Calculations with PBE in CP2K are used to find the shear strain between [100] and [001] at which the mean nearest-neighbour distance of Si3Ge4Sn (Amm2) equals 2.4542 Å to within 0.0004 Å. Only the settings 0, +1.2, +2.4 and +3.6 % were available for the runs.

Starting at 0 %, the calculation gives 2.4564 Å. A value that is too high at an end of the range leaves just one direction to go. So the search moves to +1.2 %. This run gives 2.4543 Å. This is within the tolerance, so the search ends here.